Calculations with PET-OMat-S, run in UPET, are used to find the pressure that gives ZrGeO4 (I-4m2) a lattice parameter c of 10.226 Å within 0.009 Å. Only the settings 0, 2, 4, 6 and 8 GPa are available for runs.

At 0 GPa, the first calculation yields 10.355 Å. It is known that pressure usually shortens the lattice parameters. With the current value too high, this points to 4 GPa as the next setting, which gives 10.267 Å. From a straight line through the last two points, about 5.9 GPa is expected to meet the target. The nearest setting is 6 GPa, and it gives 10.224 Å. This is within the tolerance, and the search ends here.